### Selecting from crystals of three elements by maximum zone-centre phonon frequency without LO shift

Sought here is a crystal among 11 crystals of three elements with a maximum zone-centre phonon frequency without LO shift of 710.4 cm⁻¹, within 10.0 cm⁻¹. Values come from r2SCAN in the unnamed code, one candidate at a time. Known values of the mean nearest-neighbour distance, from earlier calculations, for each candidate:

```
candidate,mean nearest-neighbour distance (Å)
PdGeAs (half-Heusler),2.6268
NbWSi4 (Cmmm),2.6485
NbAlC2 (P-6m2),2.1812
Ga2In3As5 (Imm2),2.5223
TiTaW2 (P4mm),2.7461
Y2Si2Se7 (C2/m),2.3647
Ta2VN3 (P-62m),1.9992
Ca4Bi2O (I4/mmm),2.7110
CsCdF3 (cubic perovskite),2.4236
Al4NiPt3 (R3),2.5119
NaGaS2 (I-42d),2.4037
```

For crystals of three elements, a larger mean nearest-neighbour distance has mostly gone with a lower maximum zone-centre phonon frequency without LO shift in earlier results. The choice is guided by that.

A first calculation, for NbWSi4, returns 402.2 cm⁻¹. Too low. Turning to a smaller mean nearest-neighbour distance, the next candidate is NbAlC2 (2.1812 Å), which gives 597.8 cm⁻¹. With the value too low, Ta2VN3 is tried next for its smaller mean nearest-neighbour distance of 1.9992 Å. Result: 709.0 cm⁻¹. This is the crystal that was looked for. It meets 710.4 cm⁻¹, and the search needed three runs.